Locating a required effective electron mass among crystals of space group R3m

With PBE+D3(BJ) in CP2K 2026.2, 11 crystals of space group R3m are calculated one at a time until an effective electron mass within 0.010 mₑ of 0.043 mₑ is found. Structural relaxation preceded these calculations and was done with PBE.

The band gap of each candidate is known from earlier calculations and is listed below.

| candidate | band gap (eV) |
|---|---|
| Al3Ga2AsP4 | 1.238 |
| Al6GaAs7 | 1.209 |
| SnC | 1.423 |
| AlGa3In3P7 | 0.671 |
| GaIn4P5 | 0.348 |
| Zn3GaInO6 | 0.938 |
| Al3In2As3P2 | 0.716 |
| Al4Ga3As7 | 0.751 |
| GaAlP2 | 1.600 |
| ZnCd3Te3Se | 0.562 |
| Al3In4P7 | 1.200 |

Among crystals of space group R3m, earlier calculations indicate that a larger band gap usually goes with a larger effective electron mass, and the search is guided accordingly.

Al6GaAs7 is calculated first, giving an effective electron mass of 0.098 mₑ.

This is too high, so a crystal with a smaller band gap is taken next: Zn3GaInO6, with 0.938 eV. It gives 0.168 mₑ.

The outcome for Zn3GaInO6 runs counter to the expected tendency. Clearly more than the band gap matters here. The search is continued. Since the value lies above the target, ZnCd3Te3Se is chosen for its smaller band gap of 0.562 eV. Its result is 0.055 mₑ.

Too high. Moving to a smaller band gap, the search takes GaIn4P5, whose band gap is 0.348 eV, and obtains 0.043 mₑ.

The result matches the target of 0.043 mₑ, so this crystal is the one looked for, found after four runs.